The question here is which of 11 crystals that contain tin has a longitudinal speed of sound of 6.792 km/s, within 0.100 km/s. The longitudinal speed of sound is calculated with SevenNet-l3i5 in SevenNet 0.13.0, one candidate at a time.

We begin from the volume per atom of each candidate, known from earlier calculations and shown in the table below.

```
candidate,structure,volume per atom (Å³)
Ag3Au5Sn8,C2/m,23.80
TiSiGeSnO8,Imm2,10.21
V3Mn3Sn2,Amm2,14.56
ZrTiSn2O6,R3m,14.15
GeSn,Pmma,29.24
Co3Cu3Sn2,Amm2,13.56
SiSn,NiAs type,23.08
MgSnAs2,P3m1,28.46
HfSnO3,Pnma,14.38
Ba2SrSn3O9,Cmmm,14.42
Hf2SiSnO8,Pmmn,11.41
```

Earlier results help here. Among crystals that contain tin, those whose volume per atom is larger mostly have a longitudinal speed of sound that is lower, and this guides the choice.

A first calculation for TiSiGeSnO8 yields a longitudinal speed of sound of 8.281 km/s.

The result is too high. Following the rule of thumb, we pick V3Mn3Sn2, which has a larger volume per atom of 14.56 Å³, and obtain 5.035 km/s.

Joining the two most recent results by a straight line, the target should lie at a volume per atom of roughly 12.21 Å³. We therefore try Hf2SiSnO8 (11.41 Å³) and obtain 6.800 km/s.

This is the crystal that was sought, so the search ends here.